**Steering Ni4Si3Ge (Amm2) towards a target mean nearest-neighbour distance through the biaxial strain in the (001) plane**

Our target is a mean nearest-neighbour distance of 2.324 Å for Ni4Si3Ge (Amm2), within 0.002 Å, and the setting to vary is the biaxial strain in the (001) plane. Each run is a PBEsol calculation in VASP. The calculations can only be run at a fixed set of settings, however: -0.75, 0, +0.75 and +1.5 %.

We begin at -0.75 %, which yields 2.344 Å. The search began at an extreme setting, and the result came out too high. That leaves settings on one side only. Trying +0.75 % next gives 2.323 Å. That is within the tolerance, so the search stops here.